A wanted formation energy among crystals of 5 elements

Task: among 10 crystals of 5 elements, find one with a formation energy of -0.963 eV/atom, within 0.100 eV/atom. The formation energy is calculated one candidate at a time with PBE in CP2K 2026.2. Candidates with their known mean atomic mass:

```
candidate	mean atomic mass (u)
SrZrTiPbO6 (I-4)	53
CoNiPt6Si4Ge4 (Cm)	106
Li2ZrAlBO6 (R3m)	22
LiTaNbAgO6 (C2)	48
SrHfTiPbO6 (I-4)	62
AlGa3InSb4As (Cm)	91
HfTa2WMo2C6 (Pm)	82
Sr2Ca2LiGaAs4 (Cm)	63
CoNi2Pt4IrSi8 (Cm)	86
BaNb2Al2Pb3O12 (I4mm)	60
```

In earlier results on crystals of 5 elements, mean atomic masses and formation energies mostly rise together: a higher mean atomic mass, a higher formation energy. That guides the choice.

To begin, SrHfTiPbO6 was calculated. It gives -2.872 eV/atom. Below target, so AlGa3InSb4As is chosen for its higher mean atomic mass of 91 u. It yields -0.183 eV/atom. Linear estimate from the last two results: a mean atomic mass near 83 u. Of the remaining candidates, HfTa2WMo2C6, at 82 u, comes nearest. Result: -0.390 eV/atom. To bring the value down, the next candidate has a lower mean atomic mass: Sr2Ca2LiGaAs4 (63 u). It returns -0.981 eV/atom. Done in four runs: this crystal is the one that was looked for.